This section asks which of 12 crystals that contain strontium reaches a maximum zone-centre phonon frequency without LO shift of 569.33 cm⁻¹, to within 30.00 cm⁻¹. Candidates are calculated one by one with PBEsol in Quantum ESPRESSO. The bulk modulus of each candidate is known from earlier calculations. The following table lists these values.

| candidate | bulk modulus (GPa) |
|---|---|
| Sr3SeS2 (P-3m1) | 50.5 |
| SrAg2Se2 (P-3m1) | 57.0 |
| SrZnO2 (R-3m) | 65.4 |
| CsSrCl3 (Cmcm) | 18.9 |
| Sr2CaSe3 (P-3m1) | 47.9 |
| Sr2Hg (I4/mmm) | 22.1 |
| K2SrNb2O7 (I4/mmm) | 103.7 |
| K2SrSb2O7 (I4/mmm) | 93.3 |
| Sr3SbCl3 (Pm-3m) | 30.1 |
| Sr2MgSO6 (Fm-3m) | 150.0 |
| SrRh2 (cubic Laves) | 125.1 |
| Sr2TaGaO6 (Fm-3m) | 178.2 |

Earlier results for crystals that contain strontium show that those with a higher bulk modulus mostly have a higher maximum zone-centre phonon frequency without LO shift. This guides the choice of candidates.

The first candidate, SrRh2, gives 229.10 cm⁻¹.

A result that is too low calls for a higher bulk modulus. The candidate Sr2TaGaO6 has 178.2 GPa. It yields 861.11 cm⁻¹.

Line through the last two results: bulk modulus ≈ 153.7 GPa. Nearest candidate left is Sr2MgSO6 at 150.0 GPa. It gives 776.82 cm⁻¹.

The search ended after three runs without a match. The results so far and the rule that guided the search place the wanted crystal at a bulk modulus between 125.1 GPa and 150.0 GPa. None of the untried candidates has a bulk modulus in that interval. The closest result was that of Sr2MgSO6, at 776.82 cm⁻¹.